Search over biaxial strain in the (0001) plane for a wanted band gap of Hf3Ge3N8 (P-6)

The aim was to find the biaxial strain in the (0001) plane at which the band gap of Hf3Ge3N8 (P-6) reached 2.681 eV, within 0.010 eV. Calculations with HSE06@PBE in GPAW were used to answer this. These calculations started from structures that had already been relaxed with r2SCAN. Runs were possible only at the following settings: -3, -2, -1 and 0 %.

Starting at 0 %, the calculated value was 2.902 eV.

A value that was too high came from the first run, which had used the setting at the end of the range. The search therefore continued with -2 % on the only side left, and this run gave 2.805 eV.

The change was in the right direction but too small. A run further on, at -3 %, gave 2.675 eV.

This was within the tolerance of the target, and the search ended after three runs.